We determine the pressure at which Hf3Nb2WN6 (Cmmm) has a density of 13.070 g/cm³. The tolerance is 0.040 g/cm³. Calculations use PBEsol as implemented in VASP. Calculations are available only at 0, 5, 10 and 20 GPa.

The initial setting is 20 GPa. It yields 13.390 g/cm³.

The current result is too high. It is known that pressure raises the density. This points to 10 GPa, which yields 13.044 g/cm³.

It matches 13.070 g/cm³ within the tolerance. The search ends after two runs.